We look for the biaxial strain in the (0001) plane at which the minimum direct gap of MoSe2 (R3m) equals 1.61 eV, allowing a tolerance of 0.01 eV. The answer comes from calculations with PBE+D3(BJ) in the unnamed plane-wave code. The runs were limited to -1.5, -0.75, 0, +0.75 and +1.5 %, and any answer has to be chosen from among these settings.

The first run, at +1.5 %, gives 1.39 eV. Run one used an extreme setting and fell short of the target. With only one direction left to try, +0.75 % came next and gave 1.47 eV. The last two results, joined by a straight line, reach the target at about -0.56 %. Taking the nearest available setting, -0.75 %, gives 1.62 eV. This is within the tolerance, so the search ends here.

The table below lists every run described above, in the order in which it was carried out.

| strain (%) | minimum direct gap (eV) |
|---|---|
| 1.5 | 1.39 |
| 0.75 | 1.47 |
| -0.75 | 1.62 |